The target is a volume per atom of 10.87 Å³ ± 0.01 Å³ for TcN (Pm-3m). The pressure is varied, and each setting is evaluated with PBE in VASP. Of all conceivable settings, runs are possible only at 0, 1.5, 3 and 6 GPa.

The first run, at 0 GPa, gave 10.92 Å³. As the result is too high and pressure lowers the volume per atom, the search was moved accordingly. With 1.5 GPa, 10.87 Å³ was obtained. This lies within the tolerance, and the search was completed.